**Searching crystals of space group P3_121 for a target volume per atom**

This record asks which of 8 crystals of space group P3_121 has a volume per atom of 23.862 Å³, to within 0.400 Å³. The volume per atom is calculated for one candidate at a time with PBEsol in CP2K 2026.2.

For reference, the mean atomic mass of every candidate is given below.

| candidate | mean atomic mass (u) |
|---|---|
| Se | 79 |
| GeO2 | 35 |
| SnO2 | 50 |
| SiO2 | 20 |
| Te | 128 |
| S | 32 |
| HfO2 | 70 |
| TiO2 | 27 |

Earlier work on crystals of space group P3_121 suggests that their mean atomic masses and volumes per atom mostly rise together, a higher mean atomic mass going with a larger volume per atom. That guided the selection here.

1. First candidate: TiO2, 19.642 Å³.
2. As the result falls short of the target, the next candidate has a higher mean atomic mass. SnO2 (50 u) yields 16.497 Å³.
3. Against expectation, SnO2 took the result away from the target. Clearly more than mean atomic mass is involved. The search proceeds with the remaining candidates. With the result too low, the next choice is Se, which has a higher mean atomic mass (79 u). The calculation gives 24.012 Å³.

The search ends with this crystal, whose result is within the tolerance.